Controlling the mean nearest-neighbour distance of ZrTiO4 (I-4m2) with the strain along [001] under uniaxial stress

Runs with CHGNet 0.3.0 in the chgnet package were used to locate the strain along [001] under uniaxial stress at which the mean nearest-neighbour distance of ZrTiO4 (I-4m2) equals 2.005 Å to within 0.001 Å. Runs are restricted to the following settings: -3, -1.5, 0, +1.5 and +3 %.

I started at +3 %, which gives 2.008 Å. So far the value is too high. The next setting follows from the fact that stretching a crystal usually moves its atoms apart, which points to 0 %. Its result is 2.001 Å. A linear estimate from the last two points puts the target near +1.7 %. The closest setting that can be run is +1.5 %, and it gives 2.005 Å. This is close enough to 2.005 Å, and the search ends after three runs.